The goal is a density of 4.634 g/cm³, within 0.009 g/cm³, for TeH2O3 (P1). The setting to adjust is the biaxial strain in the (001) plane, and each run uses r2SCAN+D3(BJ) in VASP 6.6.1. Runs can only be set up at the following settings: -3.6, -2.4, -1.2 and 0 %.

The search begins at 0 %, which gives 4.577 g/cm³.

So far the result is too low, and it is known that stretching a crystal usually lowers its density. The search therefore continues with −1.2 % and obtains 4.635 g/cm³.

This result lies within the tolerance, and the search ends here.